Pressure required for a target density of states near the Fermi level in AuBiSe2 (P3m1)

For AuBiSe2 (P3m1), the pressure is varied until the density of states near the Fermi level is within 0.010 states/eV per atom of 0.273 states/eV per atom. The runs use r2SCAN in VASP 6.6.1. Before the present calculations, each structure was relaxed with PBEsol. Results can be obtained for 0, 2, 4 and 8 GPa, and for no setting in between or beyond.

The search begins at 0 GPa, which gives 0.238 states/eV per atom.

Starting from an extreme setting gave a value that is too low. That leaves settings on one side only, and the next run, with 4 GPa, gives 0.304 states/eV per atom.

The linear estimate from the last two runs is about 2.1 GPa. The closest setting that can be run is 2 GPa, and it gives 0.246 states/eV per atom.

No setting meets the target. 2 GPa and 4 GPa are neighbouring settings whose results bracket 0.273 states/eV per atom, but neither lies within the tolerance. The closer one is 2 GPa, with 0.246 states/eV per atom. A straight line between the two results reaches 0.273 states/eV per atom at about 2.9 GPa.

For reference, all runs are tabulated below in the order of execution.

```
pressure (GPa)  DOS within 0.2 eV of the Fermi level (states/eV per atom)
0                                                                   0.238
4                                                                   0.304
2                                                                   0.246
```